**Screening crystals that contain hydrogen by mean nearest-neighbour distance**

The task: among 10 crystals that contain hydrogen, find one with a mean nearest-neighbour distance of 1.87 Å, within 0.03 Å. Each candidate is calculated in turn with optB88-vdW in SIESTA.

The mean atomic mass of each candidate is already known:

| candidate | structure | mean atomic mass (u) |
|---|---|---|
| BaCdFeH6 | F-43m | 34.6 |
| LiLaH2F2 | R3m | 31.0 |
| KPH2SO3 | Cm | 19.0 |
| H3C4S2NO | P-1 | 13.2 |
| LiLuH2F2 | R3m | 37.0 |
| BaMgFeH6 | F-43m | 24.8 |
| H3Se2C4NO | P-1 | 21.7 |
| SrH4O3 | Pmc2_1 | 17.5 |
| NaH2N | P4_2/ncm | 9.8 |
| Ca2RuH6 | Fm-3m | 20.8 |

The choice is guided by earlier results. In crystals that contain hydrogen, a higher mean atomic mass mostly comes with a larger mean nearest-neighbour distance.

For SrH4O3, the first candidate, the calculation gives 1.21 Å. That is too low. So a crystal with a higher mean atomic mass comes next: BaCdFeH6, whose mean atomic mass is 34.6 u. It gives 1.83 Å. A straight line through the last two results puts the target at a mean atomic mass of about 35.7 u. Of those left, LiLuH2F2 comes nearest, at 37.0 u. It gives 2.18 Å. The search ends here without a match. From the results so far and the rule behind the search, the wanted crystal should have a mean atomic mass between 34.6 u and 37.0 u. None of the untried candidates falls in that range. The closest result came from BaCdFeH6, at 1.83 Å.